# Target volume per atom of HfPt6Si6 (P6/mmm): scan over pressure

The task was to find the pressure at which the volume per atom of HfPt6Si6 (P6/mmm) reached 14.64 Å³, within 0.03 Å³. This was answered with calculations using PBEsol in VASP. Runs could be carried out only at 0, 2.5, 5 and 10 GPa.

Starting at 0 GPa, the calculation returned 15.32 Å³.
Because pressure lowers the volume per atom, a value that was too high pointed towards 2.5 GPa. The run at 2.5 GPa gave 15.13 Å³.
A straight line through the last two runs reached the target at about 8.9 GPa. The nearest available setting was 10 GPa, which gave 14.63 Å³.
This was close enough to the target, and we stopped the search at that point.

For reference, the runs described above are given below in the order in which they were performed.

```
pressure (GPa)	volume per atom (Å³)
0	15.32
2.5	15.13
10	14.63
```